Among 8 crystals of space group I4/mcm that contain boron, we look for a density of 8.90 g/cm³, to within 0.30 g/cm³, running SevenNet-l3i5 in SevenNet for one candidate after another.

For guidance, the known mean atomic mass of each candidate appears in the following table.

<table>
<tr><th>candidate</th><th>mean atomic mass (u)</th></tr>
<tr><td>Mo2B</td><td>68</td></tr>
<tr><td>Mo5SiB2</td><td>66</td></tr>
<tr><td>W5SiB2</td><td>121</td></tr>
<tr><td>Cr2B</td><td>38</td></tr>
<tr><td>Fe5SiB2</td><td>41</td></tr>
<tr><td>Mn2B</td><td>40</td></tr>
<tr><td>Co2B</td><td>43</td></tr>
<tr><td>Re2B</td><td>128</td></tr>
</table>

For crystals of space group I4/mcm that contain boron, a higher mean atomic mass has mostly gone with a higher density in earlier results. The choice is guided by that.

1. Starting with Re2B gives 18.28 g/cm³.
2. That is too high, so a crystal with a lower mean atomic mass is next: Co2B, whose mean atomic mass is 43 u. It gives 8.18 g/cm³.
3. Since the result falls short of the target, Mo5SiB2 follows, with a higher mean atomic mass of 66 u, and yields 8.61 g/cm³.

This crystal is the one sought, matching 8.90 g/cm³. The search ends after three runs.